## A crystal with a given work function among sheets that contain vanadium

We search 10 sheets that contain vanadium for a work function of 5.87 eV, allowing 0.04 eV. One candidate at a time is calculated with PBE in SIESTA. Earlier calculations give the mean nearest-neighbour distance of each candidate:

| candidate | mean nearest-neighbour distance (Å) |
|---|---|
| VSnS4 | 2.44 |
| HfVTe4 | 2.81 |
| HfVS4 | 2.44 |
| VPtSe2S2 | 2.46 |
| VCrCl6 | 2.37 |
| ZrVSe2S2 | 2.49 |
| VSnSe2S2 | 2.51 |
| VCl3 | 2.39 |
| HfVSe4 | 2.60 |
| VTe2 | 2.75 |

The choice of candidate rests on a trend from earlier results for sheets that contain vanadium. Those with a larger mean nearest-neighbour distance mostly show a smaller work function. First comes VPtSe2S2, whose work function is 5.56 eV. The value falls short of the target. A crystal with a smaller mean nearest-neighbour distance is next, VCrCl6 with 2.37 Å, and it gives 5.89 eV. Its value matches the target of 5.87 eV within the tolerance, so this is the crystal we were looking for.